**Selecting from crystals that contain iron by mean nearest-neighbour distance**

Among 11 crystals that contain iron, which reaches a mean nearest-neighbour distance of 2.0380 Å to within 0.0300 Å? Calculations with UPET at the PET-OMat-S level, one crystal at a time, decide it. The known mean atomic mass of each candidate:

```
candidate,mean atomic mass (u)
FePdB2 (Imma),46
Fe2SbAsS2 (P2_1),62
MnFeCo3Pd3 (R-3m),76
Fe3Ni2 (I4/mmm),57
FeNiSb (half-Heusler),79
FeNi3 (C2/m),58
K2LiFeH6 (P4/mmm),15
HfMn3Fe3SiGe5 (P2),69
FeCoNi3Pt3 (Pmm2),110
FePd2Pt (Pmmm),116
Mn2Fe9Co (P-6m2),56
```

The choice is guided by earlier results for crystals that contain iron: where the mean atomic mass is higher, the mean nearest-neighbour distance is mostly larger. Starting with FePd2Pt, the mean nearest-neighbour distance comes out as 2.6563 Å. Since the value is too high, we pick Mn2Fe9Co with its lower mean atomic mass (56 u) and obtain 2.4080 Å. Above the target, hence K2LiFeH6 next, whose mean atomic mass of 15 u is lower. Result: 1.9435 Å. Too low. Next is FePdB2, with the higher mean atomic mass of 46 u, giving 2.0009 Å. The search ends without a match. The results so far and the search rule put the wanted mean atomic mass between 46 u and 56 u, and no untried candidate falls in that range. The closest result was that of FePdB2, at 2.0009 Å.